The biaxial strain in the (111) plane at which K2NaAlF6 (Fm-3m) reaches a target density

At which biaxial strain in the (111) plane does the density of K2NaAlF6 (Fm-3m) reach 3.01 g/cm³, within 0.01 g/cm³? PET-MAD-S 1.6 calculations in UPET answer this. Runs are possible at -2, -1, 0, +1 and +2 %, and at no other setting.

A first run at 0 % returns 3.05 g/cm³. We know that stretching a crystal usually lowers its density. With the current value too high, this points to +1 %, which yields 3.01 g/cm³. We accept this result, since it falls within the tolerance around the target 3.01 g/cm³. The search ends after two runs.